At which pressure does the mean nearest-neighbour distance of MnCd4Se5 (R3m) come to 2.5399 Å, to within 0.0030 Å? We answer this question with PBEsol calculations in VASP. The search is restricted to the settings at which runs can be performed, namely 0, 1, 2 and 4 GPa.

A first calculation at 2 GPa gives a value of 2.5667 Å. We know from physics that pressure usually brings the atoms closer together. With the present value too high, the appropriate next setting is 4 GPa, and the calculation there gives 2.5416 Å. This value is close enough to 2.5399 Å, and the search is complete after two runs.